# Determination of the biaxial strain in the (0001) plane at which W5Ge3 (P6_3/mcm) attains a target volume per atom

The aim was to find the biaxial strain in the (0001) plane for which the volume per atom of W5Ge3 (P6_3/mcm) equals 15.24 Å³ to within 0.02 Å³. To this end, PBEsol calculations were run with the unnamed plane-wave code. For this search, computations are limited to the settings 0, +0.75, +1.5 and +2.25 %.

A first calculation was made at +1.5 %, yielding 15.39 Å³. A value that is too high has been obtained up to this point. Since stretching a crystal usually gives it more volume, the setting 0 % is selected next, and the result is 15.10 Å³.

Drawing a straight line through the last two points yields about +0.72 % for the target. The next run was therefore performed at +0.75 %, giving 15.24 Å³. This lies within the tolerance, and the search is ended.